Which of these 14 crystals that contain titanium has a mean nearest-neighbour distance of 1.9122 Å, to within 0.0100 Å? We find out by calculating candidates one after another with MACE-MPA-0+D3(BJ) in MACE. The table gives the mean atomic mass of each candidate, which is known in advance.

```
candidate      structure  mean atomic mass (u)
TiCd2SnO6             R3                 48.74
Sr2HfTiO6           P4/m                 49.76
Sr2TiSnO6         P4/mmm                 43.78
Mg4ZrTiO8           C2/m                 26.02
ZrHfTi2O8          I-4m2                 41.12
SrTiO3          P6_3/mmc                 36.70
LaTiAl2O6          I-42m                 33.67
TiSnO3              P4mm                 42.91
Ca4Ti2SiGeO12     I4/mmm                 27.44
Ba2TiSnO6          Fm-3m                 53.72
Hf2TiS6             C2/m                 66.36
MgZrTiO5            Amm2                 30.42
ZrTiO4              Pnc2                 33.85
BaTiO3              P4mm                 46.64
```

Within crystals that contain titanium, the mean nearest-neighbour distance is mostly larger when the mean atomic mass is higher, based on earlier results. We lean on that here.

The first candidate is Sr2HfTiO6, and its mean nearest-neighbour distance comes out at 2.1172 Å.

Too high. Next is ZrTiO4, whose mean atomic mass is lower at 33.85 u, and it gives 1.9169 Å.

The search is done, since this crystal is the match. Total: two runs.